At which biaxial strain in the (001) plane does the volume per atom of GaInN2 (P-4m2) reach 13.42 Å³, within 0.01 Å³? We answer this with PBEsol calculations in the unnamed plane-wave code. The available settings are -0.5, 0, +0.5 and +1 %, and no others can be used for a run.

We start at 0 % and obtain 13.31 Å³.

So far the result is too low. We know that stretching a crystal usually gives it more volume, and this tells us which side to move to. The next setting is +1 %, and it gives 13.42 Å³. This matches the target of 13.42 Å³ within the tolerance, so the search stops after two runs.